At which strain along [11-20] under uniaxial stress does the transverse strain of AlN (wurtzite) reach -0.39 %, within 0.04 %? Calculations with PBEsol in VASP answer this. We can run at -1.5, -0.75, +0.75 and +1.5 %. No other settings are possible.

First run: at -0.75 %, the value is 0.19 %. The current value is too high. The next setting follows from physics, because a crystal that is stretched in one direction usually shrinks across it. We choose +0.75 %. It yields -0.20 %. A straight line through the last two runs reaches the target at about +1.48 %. The nearest available setting is +1.5 %. It gives -0.39 %. The result lies within the tolerance. No further runs are needed.